### Pressure as a control on the basal-plane product of resistivity and mean free path of LaC2 (I4/mmm)

The task is to find the pressure at which LaC2 (I4/mmm) has a basal-plane product of resistivity and mean free path of 14.56 ×10⁻¹⁶ Ω m², to within 0.04 ×10⁻¹⁶ Ω m². The calculations use PBE in VASP 6.6.1. The calculations can be set up for the following settings and no others: 0, 2, 4, 6 and 8 GPa.

A first run at 4 GPa returns 14.18 ×10⁻¹⁶ Ω m². Since the value is too low and the direction is unknown, we try 6 GPa. This gives 14.00 ×10⁻¹⁶ Ω m².

A straight line through the last two runs reaches the target at about -0.2 GPa. The nearest available setting is 0 GPa, which gives 14.59 ×10⁻¹⁶ Ω m². The result lies within the tolerance, and the target of 14.56 ×10⁻¹⁶ Ω m² is met after three runs.